This entry records a search among 11 films that contain indium for one with a surface energy of 0.45 J/m², within 0.03 J/m². Candidates are calculated one after another with SevenNet-0, using SevenNet.

Earlier calculations give the following mean nearest-neighbour distance for the candidates:

```json
[
  {"candidate": "VInO4(010)", "crystal structure": "P2/c", "film": "11.5 Å", "mean nearest-neighbour distance (Å)": 1.851},
  {"candidate": "GaInCu2O4(11-20)", "crystal structure": "P-3m1", "film": "8.0 Å", "mean nearest-neighbour distance (Å)": 1.901},
  {"candidate": "Ga2InAs3(010)", "crystal structure": "Imm2", "film": "12.5 Å", "mean nearest-neighbour distance (Å)": 2.503},
  {"candidate": "AlInS3(10-10)", "crystal structure": "R-3", "film": "3.7 Å", "mean nearest-neighbour distance (Å)": 2.339},
  {"candidate": "AlInCu2O4(11-20)", "crystal structure": "P-3m1", "film": "7.7 Å", "mean nearest-neighbour distance (Å)": 1.888},
  {"candidate": "In3Sb2As(11-20)", "crystal structure": "P-3m1", "film": "4.1 Å", "mean nearest-neighbour distance (Å)": 2.776},
  {"candidate": "ScGa2InO6(10-10)", "crystal structure": "P-3m1", "film": "11.5 Å", "mean nearest-neighbour distance (Å)": 1.980},
  {"candidate": "Al2InBi2As(010)", "crystal structure": "Cm", "film": "8.9 Å", "mean nearest-neighbour distance (Å)": 2.587},
  {"candidate": "Al2InSb2As(11-20)", "crystal structure": "P3m1", "film": "6.6 Å", "mean nearest-neighbour distance (Å)": 2.601},
  {"candidate": "In2CuAu3(110)", "crystal structure": "P4mm", "film": "10.0 Å", "mean nearest-neighbour distance (Å)": 2.798},
  {"candidate": "GaInN2(10-10)", "crystal structure": "R-3m", "film": "3.7 Å", "mean nearest-neighbour distance (Å)": 2.025}
]
```

Among films that contain indium, a larger mean nearest-neighbour distance has mostly gone with a lower surface energy in earlier results. The search uses this to pick the next candidate.

First, In2CuAu3(110) is calculated: 0.36 J/m².

The result falls short of the target, so a crystal with a smaller mean nearest-neighbour distance is needed. In3Sb2As(11-20), with 2.776 Å, gives 0.19 J/m².

The result for In3Sb2As(11-20) moved away from the target, against the rule of thumb, so the mean nearest-neighbour distance is not all that counts. As the result is too low, the search moves to a smaller mean nearest-neighbour distance, choosing Ga2InAs3(010) (2.503 Å). This gives 0.47 J/m².

This is the crystal that matches 0.45 J/m², so the search finishes here.